Which of 11 crystals of space group I4_1/amd has a volume per atom of 31.34 Å³, within 0.80 Å³? We calculate the volume per atom with PBE in the unnamed plane-wave code, one candidate after another.

The mean atomic mass of each candidate is already known and appears in the following table.

\begin{tabular}{lr}
\hline
candidate & mean atomic mass (u) \\
\hline
BeRh2 & 71.6 \\
Ru & 101.1 \\
As2Se & 76.3 \\
Si3P4 & 29.7 \\
MgH2 & 8.8 \\
Pb & 207.2 \\
Mo2Te & 106.5 \\
Hg & 200.6 \\
Be2Si & 15.4 \\
Li2H & 5.0 \\
NbP & 61.9 \\
\hline
\end{tabular}

Earlier results establish a rule that holds for crystals of space group I4_1/amd: the mean atomic mass and the volume per atom mostly rise together. This rule steers the search.

The search starts at NbP, whose volume per atom is 16.04 Å³.

The value falls short of the target, so we move to Hg, whose mean atomic mass of 200.6 u is higher. It gives 28.96 Å³.

To bring the result up, we take a crystal with a higher mean atomic mass, namely Pb at 207.2 u. Its result is 33.30 Å³.

None of the untried candidates has a mean atomic mass between 200.6 u and 207.2 u, the range in which the results so far and the search rule place the wanted crystal. The search therefore ends after three runs without finding it. The closest value belongs to Pb, at 33.30 Å³.